**Protocol: finding a chosen surface energy within a set of films that contain nitrogen**

Target: a surface energy of 1.4 J/m², within 0.1 J/m², among 10 films that contain nitrogen. Method: RPBE in SIESTA, one candidate per run. For each candidate, the table lists the mean nearest-neighbour distance obtained in earlier calculations.

| candidate | crystal structure | film | mean nearest-neighbour distance (Å) |
|---|---|---|---|
| TiMoN2(11-20) | P-6m2 | 5.2 Å | 1.9894 |
| Ti7C2N5(100) | C2/m | 9.4 Å | 2.0442 |
| VN(10-10) | NiAs type | 4.8 Å | 1.9988 |
| InN(001) | rock salt | 9.4 Å | 2.3599 |
| ZrN(001) | rock salt | 9.2 Å | 2.2333 |
| Ti2N(001) | rutile | 6.1 Å | 1.9977 |
| Al2PN(11-20) | R3m | 6.9 Å | 1.9959 |
| CsLaNF(11-20) | R3m | 5.8 Å | 2.4715 |
| LuN(001) | rock salt | 11.9 Å | 2.3469 |
| AlN(110) | zinc blende | 7.8 Å | 1.8625 |

For films that contain nitrogen, earlier results suggest that the mean nearest-neighbour distance and the surface energy mostly move in opposite directions. Candidates with a larger mean nearest-neighbour distance are therefore expected to have a lower surface energy.

1. Al2PN(11-20) is calculated first, and its surface energy is 0.5 J/m².
2. Since the value is too low, the next crystal should have a smaller mean nearest-neighbour distance. The choice is AlN(110), at 1.8625 Å, and it yields 2.3 J/m².
3. Joining the last two results by a straight line gives a mean nearest-neighbour distance of roughly 1.9292 Å for the target. The nearest candidate left is TiMoN2(11-20) (1.9894 Å), and it gives 1.3 J/m².

This value satisfies the tolerance, and the search among the crystals stops with this one.